### Searching among crystals that contain silicon for a target band gap

Out of 10 crystals that contain silicon, I looked for one with a band gap of 4.72 eV, within 0.30 eV. Each candidate was calculated in turn using GLLB-SC in GPAW 26.7.0. Prior to the calculations reported here, each structure was relaxed with PBEsol. For each candidate, the known mean atomic mass is shown in the table below.

\begin{tabular}{lrr}
\hline
candidate & structure & mean atomic mass (u) \\
\hline
Si4GeSnN8 & P1 & 29.7 \\
HfSiO4 & F-43m & 45.1 \\
SiGeSnN4 & I2\_12\_12\_1 & 39.4 \\
Si3Ge3N8 & R-3m & 29.6 \\
Hf2SiGe3N8 & Cm & 51.1 \\
Hf2Si3GeN8 & Pm & 44.7 \\
ScAuSi & half-Heusler & 90.0 \\
HfSiC2 & R3m & 57.6 \\
Si5Sn & Pm & 43.2 \\
SiGeO4 & I-4 & 27.5 \\
\hline
\end{tabular}

The choice of candidates was guided by earlier results for crystals that contain silicon, in which a higher mean atomic mass is mostly accompanied by a smaller band gap.

First, SiGeSnN4 was calculated, and the result is 3.12 eV.

The result falls short of the target, so Si3Ge3N8 was chosen for its lower mean atomic mass (29.6 u). It gives 4.50 eV.

This is within the tolerance, so this crystal is the one that was being looked for.